This study identifies, by calculation, the pressure required for the density of GaB2SbN2 (Cm) to equal 4.0 g/cm³ within 0.1 g/cm³. All runs use rVV10 as implemented in VASP. No settings other than 0, 2, 4 and 8 GPa were included in the calculations.

The first calculation, at 8 GPa, gives 4.5 g/cm³.

The result to date is too high. It is established that pressure raises the density, so the search continues with 4 GPa, for which a value of 4.0 g/cm³ is obtained.

Agreement with 4.0 g/cm³ is thus achieved within the tolerance, concluding the search after two runs.